To identify which of 16 indium-doped crystals has a change in volume per atom of 0.79 % within 0.10 %, we compute the change in volume per atom of individual candidates sequentially with r2SCAN+rVV10 in the unnamed plane-wave code.

Earlier calculations provide the distance to the site's neighbours for every candidate, as summarised in the following table.

```
candidate,crystal structure,defect,mean distance to neighbours (Å)
Si3Ge11,Cm,"In-doped, cell of 28 atoms",2.583
MgAg2SnTe4,I-42m,"In-doped, cell of 40 atoms",2.833
ZnGa2SiAs4,I-42m,"In-doped, cell of 40 atoms",2.590
Mg3Zn2O5,I4/mmm,"In-doped, cell of 50 atoms",2.175
LaNi2SiSn,I4mm,"In-doped, cell of 25 atoms",2.717
CaNiGe,P4/nmm,"In-doped, cell of 24 atoms",2.635
GaCuHg2S4,I-4,"In-doped, cell of 32 atoms",2.514
CuSbS2,Pnma,"In-doped, cell of 32 atoms",2.526
TiAg,P4/nmm,"In-doped, cell of 32 atoms",2.934
Mg2SiO4,P-3m1,"In-doped, cell of 42 atoms",2.033
SrSnB2O6,R-3,"In-doped, cell of 40 atoms",2.138
SnBiSbTe4,C2/m,"In-doped, cell of 42 atoms",3.124
PtS2,CdI2 type,"In-doped, cell of 27 atoms",2.582
Mg3BN3,P6_3/mmc,"In-doped, cell of 56 atoms",1.920
Cd2TeSe,P-4m2,"In-doped, cell of 32 atoms",2.803
Ga2SnI6,R3,"In-doped, cell of 36 atoms",3.184
```

Earlier results for indium-doped crystals show that those with a larger distance to the site's neighbours mostly have a smaller change in volume per atom. This tendency guides the choice of candidates.

We begin with In-doped Mg3Zn2O5, for which the change in volume per atom comes out as 2.78 %. This result is too high, so a crystal with a larger distance to the site's neighbours is chosen next: In-doped Cd2TeSe, with a distance to the site's neighbours of 2.803 Å. It gives 0.95 %. A linear estimate from the two most recent results suggests a distance to the site's neighbours of approximately 2.858 Å. The nearest remaining candidate is In-doped MgAg2SnTe4, with 2.833 Å, which yields 0.77 %. This crystal is therefore the one sought, and the search ends after three runs.